We have 12 crystals of space group P6_3/mmc and want one with a volume per atom of 27.2 Å³, give or take 0.6 Å³. The volume per atom is calculated with BEEF-vdW, using VASP, for one crystal at a time.

For every candidate we already know the mean atomic mass, as the following table shows.

```
candidate  mean atomic mass (u)
Na2CO3                       18
YAgO2                        57
WTe2                        146
NaBeAs                       36
Pd                          106
YCuO2                        46
Co3Si                        51
Ni3Sb                        74
NiSi                         43
MoTe2                       117
NaBeBi                       80
Se2C                         57
```

Earlier results for crystals of space group P6_3/mmc suggest a trend: a higher mean atomic mass usually comes with a larger volume per atom. The choice of candidates follows this trend. The first candidate is Na2CO3, and its volume per atom comes out as 12.7 Å³. Since we are below the target, we move to a higher mean atomic mass. The candidate is MoTe2 (117 u), and it gives 26.9 Å³. That is within the tolerance, so this crystal is the one we wanted.